To identify a crystal with a phonon-limited resistivity at 300 K of 24.2 μΩ cm (tolerance 1.0 μΩ cm) among 12 crystals that contain boron, candidates were calculated sequentially with r2SCAN in the unnamed code. Values of Drude plasma energy for each candidate, from earlier calculations, are listed below.

| candidate | structure | Drude plasma energy (eV) |
|---|---|---|
| MoB | Cmcm | 6.92 |
| RuB2 | P6_3/mmc | 3.67 |
| YB2 | P6/mmm | 5.21 |
| TaB2 | I4_1/amd | 8.90 |
| OsB2 | P6_3/mmc | 3.75 |
| NbVBC | P3m1 | 6.03 |
| NiB | Cmcm | 5.09 |
| MoB2 | I4_1/amd | 7.22 |
| NbB | Cmcm | 4.93 |
| NbB2 | P6/mmm | 8.64 |
| HfB | rock salt | 7.34 |
| LuRh3B | Pm-3m | 3.71 |

Earlier results show that phonon-limited resistivities at 300 K of crystals that contain boron mostly fall as their Drude plasma energies rise. The choice of candidates follows this.

1. RuB2 is calculated first and gives 35.0 μΩ cm.
2. Too high. Moving to a higher Drude plasma energy, the next run is YB2 (Drude plasma energy 5.21 eV), with a result of 14.6 μΩ cm.
3. The linear estimate is a Drude plasma energy of about 4.49 eV. Among the candidates not yet calculated, NbB is closest with 4.93 eV. It gives 9.7 μΩ cm.
4. The result for NbB does not follow the trend in Drude plasma energy. The search is continued with this in mind. Since the value is below the target, LuRh3B is chosen next for its lower Drude plasma energy of 3.71 eV. It yields 24.2 μΩ cm.

The crystal therefore matches the target, and no further candidates are needed.